The task: among 11 crystals that contain niobium, find one whose density of states near the Fermi level is 0.382 states/eV per atom, within 0.020 states/eV per atom. We run r2SCAN in VASP for one crystal at a time.

First, the volume per atom of every candidate. Earlier calculations give these values:

| candidate | volume per atom (Å³) |
|---|---|
| Ta3NbC4 (C2/m) | 11.2 |
| NbAl6W (P4/mmm) | 15.3 |
| Hf4NbC3N2 (Imm2) | 11.9 |
| Nb3AlPtW3 (R3) | 16.4 |
| TiNb2N3 (I4/mmm) | 10.4 |
| TiNbC (P3m1) | 13.5 |
| ZrNb2CN2 (I4/mmm) | 11.4 |
| Nb5Te4 (I4/m) | 22.2 |
| TiNbCu4 (Amm2) | 13.5 |
| TaNbSiC (Pmm2) | 14.6 |
| TaNbMo2C2 (P3m1) | 13.2 |

We can lean on earlier results for crystals that contain niobium. In those, crystals with a larger volume per atom mostly had a higher density of states near the Fermi level. The choice follows this trend.

First candidate: Nb5Te4. Its density of states near the Fermi level is 0.582 states/eV per atom.

This is too high, so we go to a crystal with a smaller volume per atom. That is Nb3AlPtW3, with 16.4 Å³. Its result is 1.123 states/eV per atom.

The rule of thumb fails for Nb3AlPtW3. Its result is further from the target. Other things matter besides the volume per atom. We go on. We are above the target. So we look for a smaller volume per atom. Ta3NbC4, at 11.2 Å³, gives 0.326 states/eV per atom.

A straight line through the last two results puts the target at a volume per atom of about 11.6 Å³. Of the crystals left, ZrNb2CN2 comes nearest, at 11.4 Å³. It gives 0.377 states/eV per atom.

Target met: ZrNb2CN2 comes out at 0.377 states/eV per atom. In total we made four runs.